# Finding the biaxial strain in the (0001) plane that gives SiSnC2 (P3m1) a chosen band gap

At which biaxial strain in the (0001) plane does the band gap of SiSnC2 (P3m1) reach 2.777 eV, within 0.010 eV? Calculations with GLLB-SC in GPAW 26.7.0 answer this. The crystal structures had been relaxed beforehand with another method, PBEsol. Calculations are available only at the following settings: -2.25, -1.5, -0.75 and 0 %.

The first run, at 0 %, gives 2.835 eV. A value that is too high at the very edge of the range leaves only one side to search. Of the settings on that side, −1.5 % comes next. It gives 2.682 eV.

A linear estimate from the last two runs places the target near −0.57 %. We take the nearest available setting, −0.75 %, and obtain 2.776 eV. The target of 2.777 eV is thus met within the tolerance, and the search ends.